## Setting the lattice parameter a of As4SeO (Pc) with the pressure: a worked example

We want the lattice parameter a of As4SeO (Pc) to equal 6.0596 Å, within 0.0090 Å. The setting we vary is the pressure. Each run is a rev-vdW-DF2 calculation in VASP. Only the following settings can be chosen for a run: 0, 1, 2, 3 and 4 GPa.

At 0 GPa, the first calculation yields 6.2457 Å. The current value is too high. Here the physics helps, since pressure usually shortens the lattice parameters. The next setting is therefore 1 GPa. It gives 6.1902 Å. Let us use a straight line through the last two results. It suggests about 3.4 GPa. The closest setting we can run is 3 GPa. The result there is 6.1016 Å. Draw a straight line through the last two runs. It reaches the target at about 3.9 GPa. The nearest available setting is 4 GPa, which gives 6.0643 Å. That is what we wanted. The target of 6.0596 Å is reached within the tolerance, and the search ends after four runs.